Tuning the volume per atom of SiO2 (C2) through the biaxial strain in the (001) plane

Which biaxial strain in the (001) plane gives SiO2 (C2) a volume per atom of 17.811 Å³? A result within 0.030 Å³ counts as a hit. Runs are made with BKS in LAMMPS. Only a fixed set of settings is available. These are -1.5, 0, +1.5 and +3 %.

A first run at 0 % gives 17.640 Å³. So far the result is too low. Since stretching a crystal usually gives it more volume, we move to +1.5 %. The result is 17.827 Å³. The value lies within the tolerance. We stop after two runs.